To find the biaxial strain in the (001) plane at which ZrHfNb2N4 (P2/m) has a strain normal to the plane of 1.6 % (within 0.2 %), calculations were run with PBEsol using VASP 6.6.1. The data set contains runs for -1.6, -0.8, +0.8 and +1.6 %, and for no other settings.

At +1.6 %, the first calculation gives -1.5 %. At this point the value is too low. The search continues on the side given by the fact that a crystal that is stretched in a plane usually gets thinner across it, which leads to +0.8 % and a result of -0.7 %. Following a straight line through the two most recent runs, the target would be met at roughly -1.50 %. At -1.6 %, the nearest setting, the result is 1.6 %. This meets the target of 1.6 % within the tolerance. The search took three runs in total.